Using MACE-MPA-0 in MACE, the shear modulus is calculated for candidates from a set of 13 crystals that contain barium, one after another, until one reaches 12 GPa within 3 GPa.

The table below lists the formation energy of each candidate, taken from earlier calculations.

```
candidate      structure  formation energy (eV/atom)
Ba2TaRuO6         P4/mmm                     -2.5479
Ba2YTaO6          P4/mmm                     -3.1825
BaSrSn              Imm2                     -0.4865
BaSrRhO4            I4mm                     -2.0528
Ba3Zr2TiO9         P-3m1                     -3.3252
Ba4ZrHf2TiO12     P4/mmm                     -3.4098
Ba2NbRuO6         P4/mmm                     -2.4544
BaPdO2            P4/mmm                     -1.6360
BaGe2PbO6         P4/mmm                     -1.8249
Ba2TiTe4          I4/mmm                     -1.2761
BaSrTiRuO6         F-43m                     -2.5896
BaTaAlPbO6         F-43m                     -2.7555
Ba2NbAlO6         P4/mmm                     -2.9625
```

For crystals that contain barium, earlier results show a general trend: where the formation energy is higher, the shear modulus is mostly lower. This trend guides the choice.

The search begins with Ba3Zr2TiO9, and the calculation gives 87 GPa. This is too high, so the next candidate should have a higher formation energy: Ba2TiTe4, with -1.2761 eV/atom. It gives 16 GPa. The result lies above the target, so the search turns to BaSrSn, whose formation energy of -0.4865 eV/atom is higher. Its calculated value is 13 GPa. Since this result is within the tolerance of the target value, the search among the candidates is complete.